Finding the pressure that gives HfNiSi4 (P2/c) a chosen change in volume per atom

Goal: a change in volume per atom of −5.71 % for HfNiSi4 (P2/c), within 0.40 %, by choosing the pressure. Method: PBEsol, run in VASP. Only the settings 3, 6, 9 and 12 GPa are open to us.

The search starts at 3 GPa, which gives −2.85 %. The search starts at the edge of the range of settings. That first value is already too high. So every remaining candidate lies on one side. Next comes 6 GPa. The result is −5.99 %. The target was −5.71 %. This result lies within the tolerance, so we stop after two runs. To hit exactly −5.71 %, interpolation suggests a setting of about 5.73 GPa.